Finding the biaxial strain in the (0001) plane that gives SiC (R3m) the density we want

For SiC (R3m), we look for the biaxial strain in the (0001) plane that brings the density to 3.22 g/cm³, within 0.01 g/cm³. Each run uses MACE-MPA-0 in MACE. Here the calculations cover -2.4, -1.2, 0, +1.2 and +2.4 % and no other settings.

Running first at -2.4 %, we get 3.29 g/cm³. Right now we are too high. Here the physics helps: stretching a crystal usually lowers its density. That points us to 0 %, which gives 3.15 g/cm³. If we draw a straight line through the last two points, it reaches the target near -1.2 %. We run the closest available setting, -1.2 %, and get 3.22 g/cm³. We now hit 3.22 g/cm³ within the tolerance, which finishes the search after three runs.

Let's put every run in one table, in the order we made them.

```json
[
  {"strain (%)": -2.4, "density (g/cm³)": 3.29},
  {"strain (%)": 0, "density (g/cm³)": 3.15},
  {"strain (%)": -1.2, "density (g/cm³)": 3.22}
]
```